At which biaxial strain in the (0001) plane does the band gap of SiGe (wurtzite) reach 0.20 eV, within 0.01 eV? We answer this with PBEsol calculations in Quantum ESPRESSO 7.5. We can only run the calculations at -2.4, -1.6, -0.8 and 0 %.

At −0.8 %, the first result is 0.34 eV. Too high so far. To learn which way to move, we add a run at −1.6 %, which gives 0.28 eV.

A linear estimate based on the last two runs gives −2.67 %. Next is −2.4 %, the closest available setting, with a result of 0.20 eV. That result is close enough to the target of 0.20 eV, and we stop after three runs.